### MgZn2O3 (I-4m2): setting the density by varying the biaxial strain in the (001) plane

For MgZn2O3 (I-4m2), the biaxial strain in the (001) plane is sought at which the density comes to 4.738 g/cm³ (within 0.005 g/cm³). Calculations with PBEsol in the unnamed plane-wave code were used for this. Apart from -2.4, -1.2, 0, +1.2 and +2.4 %, no settings are accessible to the runs.

The initial run was done at +2.4 % and yields 4.728 g/cm³.

The value so far is too low. Since stretching a crystal usually lowers its density, the next run uses +1.2 %, which gives 4.741 g/cm³. With this, the tolerance is satisfied and the search was stopped.